Screening of crystals of two elements for a target effective hole mass

The task was to find which of 11 crystals of two elements had an effective hole mass of 1.13 mₑ, within 0.05 mₑ. The effective hole mass was calculated with HSE06 in VASP for one candidate at a time. All crystals had first been relaxed with r2SCAN+rVV10, and these structures were then used for the calculations.

The following table gives the minimum direct gap of the candidates, which had been calculated earlier.

```
candidate      minimum direct gap (eV)
Se2C (Pa-3)                        3.3
BP (P6_3/mmc)                      1.4
CS2 (Pa-3)                         4.2
ZnS (Cmcm)                         3.3
PbS2 (P6_3mc)                      1.0
ZrS2 (P6_3mc)                      2.4
CO2 (Cmce)                         9.0
TiS2 (P6_3mc)                      1.2
PtS2 (P6_3mc)                      1.9
PbS (Cmcm)                         1.7
Te2C (Pa-3)                        1.9
```

Since earlier results for crystals of two elements mostly paired a larger minimum direct gap with a larger effective hole mass, this was used to decide which candidate to try.

1. The first calculation was for CO2, and the result was 2.56 mₑ.
2. This was too high, so a crystal with a smaller minimum direct gap was chosen next: CS2, whose minimum direct gap was 4.2 eV. It gave 1.55 mₑ.
3. The last two results, joined by a straight line, pointed to a minimum direct gap of about 2.2 eV. The next candidate was therefore ZrS2, with 2.4 eV, and it gave 0.81 mₑ.
4. This was too low, so a crystal with a larger minimum direct gap was chosen next: Se2C, whose minimum direct gap was 3.3 eV. It gave 1.13 mₑ.

This crystal was therefore the one sought, found after four runs.